Selecting from crystals that contain indium by band gap

Which of 10 crystals that contain indium has a band gap of 1.348 eV, within 0.070 eV? We calculate the band gap with PBE in SIESTA, one candidate at a time. All structures enter these calculations after a prior relaxation with PBEsol. Before any calculation, we have the mean atomic mass of every candidate, as follows.

| candidate | structure | mean atomic mass (u) |
|---|---|---|
| In2AsN | R3m | 79.6 |
| InCo3CuAg | P3m1 | 77.2 |
| YInN2 | P3m1 | 57.9 |
| InAlSb2 | F-43m | 96.3 |
| InHO2 | Pa-3 | 37.0 |
| LiInO2 | I4_1/amd | 38.4 |
| In8As4P3N | R3m | 82.8 |
| InCuAuPd | P3m1 | 120.4 |
| GaInCu2O4 | P-3m1 | 47.0 |
| In2CdS4 | spinel | 67.2 |

The choice of the next candidate follows a trend seen in earlier results for crystals that contain indium: a higher mean atomic mass mostly comes with a smaller band gap.

We begin with LiInO2, which gives 2.010 eV. This result is too high, so we turn to a crystal with a higher mean atomic mass: YInN2, whose mean atomic mass is 57.9 u. It gives 1.355 eV. The crystal therefore satisfies the condition, and the search stops here.